### Determination of the pressure at which Y2AlFeO6 (Fm-3m) attains a given density

Calculations with SevenNet-l3i5 in SevenNet are used to determine the pressure at which the density of Y2AlFeO6 (Fm-3m) equals 5.58 g/cm³, within 0.03 g/cm³. Calculations can be carried out at the following settings only: 0, 5, 10 and 20 GPa.

At 0 GPa, the calculation yields 5.46 g/cm³.
The next setting is fixed by the observation that pressure raises the density. As the present value is too low, the run is made at 5 GPa. It gives 5.57 g/cm³.
The required value, 5.58 g/cm³, is reproduced within the tolerance, and the search is concluded.